Finding the biaxial strain in the (010) plane that gives Pt3IrSi2Ge2 (Pm) a wanted density

We determine the biaxial strain in the (010) plane for which the density of Pt3IrSi2Ge2 (Pm) equals 13.468 g/cm³ within 0.020 g/cm³, and we do so by running PBEsol calculations in VASP. The calculations are possible at -1.5, 0, +1.5 and +3 % and at no other setting.

We begin with a run at 0 %, which gives 13.306 g/cm³. The current value is too low, and stretching a crystal usually lowers its density. The next setting is therefore -1.5 %. It returns 13.458 g/cm³. The result falls within the tolerance, so no further run is needed.